The aim is to find which of 13 crystals of space group R-3 has a mean nearest-neighbour distance of 1.4883 Å, to within 0.0500 Å. The mean nearest-neighbour distance is calculated for one candidate at a time with PET-MAD-S 1.6 in UPET 0.3.1. For each candidate, the mean atomic mass is known in advance:

<table>
<tr><th>candidate</th><th>mean atomic mass (u)</th></tr>
<tr><td>LiBiF6</td><td>41.2</td></tr>
<tr><td>BaTiO3</td><td>46.6</td></tr>
<tr><td>AlInTe3</td><td>104.9</td></tr>
<tr><td>NbGaBr6</td><td>80.3</td></tr>
<tr><td>LiBiCl6</td><td>53.6</td></tr>
<tr><td>Si3Ge</td><td>39.2</td></tr>
<tr><td>La4Zr3O12</td><td>53.8</td></tr>
<tr><td>SrSnB2O6</td><td>32.4</td></tr>
<tr><td>TiZnBr6</td><td>74.1</td></tr>
<tr><td>Pt2Bi3Sb</td><td>189.8</td></tr>
<tr><td>MgCdC2O6</td><td>25.7</td></tr>
<tr><td>LiBiBr6</td><td>86.9</td></tr>
<tr><td>MgHfF6</td><td>39.6</td></tr>
</table>

Candidates are picked using a trend seen in earlier results for crystals of space group R-3, where a higher mean atomic mass mostly goes with a larger mean nearest-neighbour distance. The first calculation, for LiBiF6, gives a mean nearest-neighbour distance of 2.0118 Å. The value is above the target. The next candidate has a lower mean atomic mass: MgCdC2O6, at 25.7 u, which gives 1.4672 Å. This is the crystal being sought, so the search ends here.